The question is at which shear strain between [001] and [100] the band gap of SrSi6N8 (Imm2) reaches 3.064 eV, within 0.004 eV. Calculations with PBEsol in VASP 6.6.1 answer it. Each run must use one of the settings 0, +1.5, +3 and +4.5 %.

The first run, at 0 %, gives 3.117 eV.
The first setting tried was the outermost one available. The value it produced was too high. Only one direction is left open. The next run uses +3 % and returns 3.064 eV.
The result matches the target of 3.064 eV within the tolerance. The search stops after two runs.